Among 11 crystals of space group P3m1, we look for one whose net spin moment per atom lies within 0.05 μB of 0.32 μB. The calculations use CP2K at the PBEsol level, one candidate at a time. Values of density of states near the Fermi level from earlier calculations are available for all candidates:

| candidate | DOS within 0.2 eV of the Fermi level (states/eV per atom) |
|---|---|
| CoNi3GePb | 0.81 |
| Ti2MnCN2 | 0.53 |
| TiNbCrN3 | 0.37 |
| VPbSbN | 0.59 |
| MnCoMo2Ge2 | 0.62 |
| LaTiO3 | 0.47 |
| VAlAsN | 0.50 |
| MnCoRu2Ge2 | 0.47 |
| Cr2SeS | 0.56 |
| VMoN2 | 0.70 |
| MnHgSe2 | 0.02 |

Among crystals of space group P3m1, a higher density of states near the Fermi level has mostly gone with a smaller net spin moment per atom in earlier results. The search uses this to decide which candidate to try.

First, VMoN2 is calculated, giving 0.00 μB.

Since the value is too low, VPbSbN is tried next because of its lower density of states near the Fermi level of 0.59 states/eV per atom. Its result is 0.30 μB.

With this result inside the tolerance, the crystal sought has been found.